Out of 12 crystals of space group I-4m2, which has a band gap of 1.5 eV, within 0.1 eV? I computed candidates one after another with rSCAN in VASP. The structures were relaxed with PBE beforehand. Each candidate's mean atomic mass is known in advance:

```
candidate,mean atomic mass (u)
In3Sb2P,103.16
Al3SbAs2,58.76
AlTlH4,39.23
SnBi2Te2S2,122.28
LaTaSi2O8,42.00
GeBi2Te2S2,115.70
CsAlH4,27.32
Na5SrCaP3,33.56
LaTaGe2O8,49.43
Al3Sb2P,59.24
YScAl2Ga4N8,36.17
HfTiO4,48.39
```

Going by past results for crystals of space group I-4m2, those with a higher mean atomic mass mostly show a smaller band gap, and the candidate is chosen accordingly. HfTiO4 goes first and gives a band gap of 2.5 eV. Above the target. A higher mean atomic mass is tried with Al3SbAs2 (58.76 u), which gives 1.5 eV. This crystal fits, so the search stops.